# Target lattice parameter c of H5C5N3O (P-1): search over pressure

At which pressure does the lattice parameter c of H5C5N3O (P-1) reach 9.230 Å, within 0.040 Å? This is determined by calculations with r2SCAN+D3(BJ) in the unnamed code. No settings other than 0, 2, 4, 6 and 8 GPa were considered in the calculations.

First, a run at 0 GPa is performed, giving 9.760 Å. The next run used 2 GPa, which gave 9.412 Å. This setting was chosen on the side indicated by physics, since pressure usually shortens the lattice parameters and the preceding value was too high. The last step did not go far enough, although in the right direction. The next run is made at 6 GPa, yielding 9.060 Å. By a linear estimate from the last two runs, the target lies at about 4.1 GPa. The run is made at the nearest available setting, 4 GPa, and gives 9.209 Å. The target 9.230 Å is thereby reached within the tolerance, and no further runs were made.